Which biaxial strain in the (111) plane gives ZnNi2O4 (spinel) a maximum atomic spin moment of 0.93 μB, within 0.01 μB? Runs with PBE in VASP 6.6.1 are used to find it. Runs are available only at 0, +1.2, +2.4 and +3.6 %.

The search starts at 0 %. The result is 0.79 μB.

The starting setting was the most extreme one available. Its value fell short of the target. Settings on the far side do not exist, so the search moved the other way. With +2.4 %, the value is 0.93 μB.

The target of 0.93 μB is reached within the tolerance. The search ends here after two runs.